Band gap across crystals of three elements and the search for a target value

Using WC in GPAW, the band gap of 12 crystals of three elements is calculated one at a time until one comes to 1.58 eV, within 0.10 eV. Before these calculations, the structures had been relaxed with PBEsol.

The table below gives the known mean atomic mass of each candidate.

| candidate | structure | mean atomic mass (u) |
|---|---|---|
| CoRhRu | P3m1 | 87.6 |
| ScGa3O6 | Cm | 35.0 |
| Y3AsSe3 | R3m | 82.7 |
| Al3P2N | P3m1 | 26.2 |
| GaAlAs2 | P3m1 | 61.6 |
| ScNO4 | I4_1/amd | 20.5 |
| GaIn2As3 | Imm2 | 87.4 |
| Pt6SiGe2 | P-62m | 149.3 |
| Zr3GeO8 | P2/m | 39.5 |
| ScGa3O6 | R3 | 35.0 |
| CsPbBr3 | I4/mcm | 116.0 |
| TiGeO4 | Pmn2_1 | 30.7 |

Earlier results for crystals of three elements show that those with a higher mean atomic mass mostly have a smaller band gap, so I used that to guide the choice.

I started with Pt6SiGe2, which gave 0.00 eV. The result lies below the target. The next candidate was CsPbBr3, with a lower mean atomic mass of 116.0 u, and it gave 1.59 eV. That matches the target of 1.58 eV within the tolerance, so this is the crystal I was looking for. It took two runs to find it.